The aim here is to identify, among 12 crystals that contain antimony, a crystal whose maximum zone-centre phonon frequency without LO shift equals 234.4 cm⁻¹ within 7.0 cm⁻¹. Candidates are calculated one after another with PET-OMat-S in UPET 0.3.1. For each candidate, the mean atomic mass is already available and is listed below.

```json
[
  {"candidate": "Mn2NiAuSb2", "structure": "P-62m", "mean atomic mass (u)": 101.51},
  {"candidate": "In5Sb2AsP2", "structure": "Cm", "mean atomic mass (u)": 95.45},
  {"candidate": "MgTiSb2S6", "structure": "R3", "mean atomic mass (u)": 50.81},
  {"candidate": "GeSb2Te2S2", "structure": "I-4m2", "mean atomic mass (u)": 90.78},
  {"candidate": "Al2InSbAs2", "structure": "Imm2", "mean atomic mass (u)": 73.40},
  {"candidate": "Al2GaInSb4", "structure": "Pm", "mean atomic mass (u)": 90.69},
  {"candidate": "SrCuSb", "structure": "half-Heusler", "mean atomic mass (u)": 90.98},
  {"candidate": "In4SbAsP2", "structure": "Pm", "mean atomic mass (u)": 89.74},
  {"candidate": "InAuPdSb", "structure": "P3m1", "mean atomic mass (u)": 134.99},
  {"candidate": "Al2Ga3SbAs4", "structure": "R3m", "mean atomic mass (u)": 68.46},
  {"candidate": "Ga3In3Sb2N4", "structure": "P3m1", "mean atomic mass (u)": 71.10},
  {"candidate": "Cu2SbBr", "structure": "R-3m", "mean atomic mass (u)": 82.19}
]
```

In earlier results for crystals that contain antimony, the mean atomic mass and the maximum zone-centre phonon frequency without LO shift mostly move in opposite directions, those with a higher mean atomic mass having a lower maximum zone-centre phonon frequency without LO shift. This serves as a guide to the choice.

For In5Sb2AsP2, the first candidate, the calculation yields 294.5 cm⁻¹.

To lower the result, the search moves to a higher mean atomic mass, selecting Mn2NiAuSb2 (101.51 u). The value obtained is 230.8 cm⁻¹.

With this value, the crystal meets the target of 234.4 cm⁻¹ and the search is complete after two runs.